## Sifting through point defects in crystals that contain tellurium for a given defect formation energy

There are 14 point defects in crystals that contain tellurium to choose from, and the target is a defect formation energy of 0.55 eV, within 0.08 eV. Each candidate gets its own LDA calculation in CP2K 2026.2.

Each candidate's outward shift of the neighbours has been calculated before, and the values are listed below.

| candidate | crystal structure | defect | mean outward shift of neighbours (Å) |
|---|---|---|---|
| CdPb3Te2Se2 | R-3m | Pb-on-Cd antisite, cell of 32 atoms | 0.11 |
| Sn2Te2SeS | P3m1 | Sn-on-Te antisite (site 2 of 2), cell of 24 atoms | 0.02 |
| SnTe | R-3m | Sn vacancy, +0.75% biaxial strain in the (0001) plane, cell of 31 atoms | 0.03 |
| Ge2Sb2Te5 | P-3m1 | Sb vacancy, cell of 35 atoms | -0.03 |
| Pb5TeSe4 | R-3m | Se-on-Pb antisite (site 1 of 3), cell of 30 atoms | -0.08 |
| ZnHg2Te2S | Imm2 | Te-on-S antisite, cell of 30 atoms | 0.24 |
| CdPbTe2 | R-3m | Pb-on-Te antisite, cell of 28 atoms | -0.02 |
| Bi2Sb2Te5Se | Pm | Bi-on-Sb antisite (next to 1 Se and 5 Te), cell of 30 atoms | 0.05 |
| GeBi2Te4 | R3m | Ge vacancy, cell of 27 atoms | -0.01 |
| SnBi4Te7 | P-3m1 | Bi-on-Te antisite (site 1 of 4), cell of 36 atoms | -0.03 |
| Ge4Sb2Te7 | R-3m | Te-on-Sb antisite, cell of 52 atoms | 0.03 |
| Sb2TeSeS | R3m | Te-on-S antisite, cell of 35 atoms | 0.14 |
| As2Te3 | C2/m | Te vacancy (site 1 of 3), cell of 29 atoms | 0.08 |
| Bi3TeSe2 | P3m1 | Se vacancy (site 3 of 4), cell of 35 atoms | -0.10 |

Guided by earlier results for point defects in crystals that contain tellurium, the search relies on the finding that those with a larger outward shift of the neighbours mostly show a lower defect formation energy. The first candidate is the Bi-on-Sb antisite in Bi2Sb2Te5Se, and its defect formation energy comes out as -0.20 eV. Below the target, then. Next in line is the Sb vacancy in Ge2Sb2Te5, chosen for its smaller outward shift of the neighbours of -0.03 Å, and it gives 1.09 eV. By a linear estimate from the last two results, the target lies near an outward shift of the neighbours of 0.00 Å. The closest remaining candidate is the Ge vacancy in GeBi2Te4, at -0.01 Å, which yields 1.08 eV. Since the value is above the target, the Sn vacancy in SnTe follows, its outward shift of the neighbours of 0.03 Å being larger. It returns 0.56 eV. That matches the target of 0.55 eV, so this crystal is the one sought.